Screening of crystals that contain sulfur for a target mean nearest-neighbour distance

This section describes a search among 9 crystals that contain sulfur for a mean nearest-neighbour distance of 2.545 Å (tolerance 0.020 Å). Candidates were calculated sequentially with LDA in VASP 6.6.1.

Known values of mean atomic mass for the candidates are collected in the table below.

```
candidate   structure  mean atomic mass (u)
Cd4Te2SeS        Pmm2                 102.0
CuS            P6_3mc                  47.8
NiS         NiAs type                  45.4
MnCdSb2S2          Pm                  79.2
Zn5CdHg2S8         Pm                  68.6
SiS2            I-42d                  30.7
HfSeS            P3m1                  96.5
Al2CS             R3m                  24.5
Hg3SeS2         I-4m2                 124.1
```

Among crystals that contain sulfur, a higher mean atomic mass has in earlier results mostly gone with a larger mean nearest-neighbour distance. The selection of candidates was guided accordingly. Starting with NiS, the calculated mean nearest-neighbour distance is 2.323 Å. The value lies below the target. The next candidate, MnCdSb2S2, has a higher mean atomic mass of 79.2 u and yields 2.425 Å. A linear estimate from the two most recent results places the target near a mean atomic mass of 119.0 u. The nearest remaining candidate is Hg3SeS2, with 124.1 u, which yields 2.548 Å. This crystal is therefore the one sought, and the search ends here.